In this exercise, the biaxial strain in the (001) plane is varied until the Fermi velocity of InAuPdPt (Pmm2) lies within 0.020 ×10⁵ m/s of 8.286 ×10⁵ m/s. The Fermi velocity is calculated with PBEsol in FLEUR. The crystal structures were relaxed beforehand with PBE, a different method from the one used for these values. The settings that can be run are -1, -0.5, 0, +0.5 and +1 %, and nothing in between.

The search begins at +0.5 %, which gives 8.154 ×10⁵ m/s. With the result below the target and only one run done, the direction is unclear. A run at 0 % gives 8.286 ×10⁵ m/s. With this, the result is within the tolerance and we stop after two runs.